### The ionisation energy of films with (110) faces and the choice of one crystal to match a target

Out of 9 films with (110) faces, the aim was to find one with an ionisation energy of 5.180 eV, allowing 0.060 eV. Candidates were calculated one after another with WC in GPAW. We took the crystal structures as previously relaxed with r2SCAN. The table below lists the band gap of each candidate, taken from earlier calculations.

| candidate | crystal structure | film | band gap (eV) |
|---|---|---|---|
| ZnSnAs2(110) | I-42d | 4.1 Å | 0.903 |
| ScAsO4(110) | I4_1/amd | 9.5 Å | 3.486 |
| Si(110) | Ia-3 | 7.0 Å, H-capped | 1.115 |
| CsTlICl(110) | P4mm | 6.8 Å | 3.424 |
| BeSiAs2(110) | I-42d | 3.8 Å | 1.280 |
| AgInTe2(110) | I-42d | 6.8 Å | 0.993 |
| Mg2Si(110) | antifluorite | 4.5 Å | 0.587 |
| TiRuTe(110) | half-Heusler | 10.7 Å | 0.257 |
| Al4CO4(110) | Cmc2_1 | 9.6 Å | 0.206 |

The choice was guided by earlier results for films with (110) faces: among them, a larger band gap mostly came with a higher ionisation energy.

The first candidate was TiRuTe(110), whose ionisation energy came out as 4.085 eV. The last value fell short of the target, so BeSiAs2(110), with its larger band gap of 1.280 eV, was calculated next, giving 5.635 eV. A straight line through the last two results put the target at a band gap of about 0.980 eV. Of the remaining candidates, AgInTe2(110) came nearest, at 0.993 eV, and gave 5.271 eV. Treating the last two results as lying on a straight line suggested a band gap of about 0.921 eV, so ZnSnAs2(110), with 0.903 eV, was calculated next, yielding 5.152 eV. The result was within the tolerance of the target, which identified this crystal as the one sought.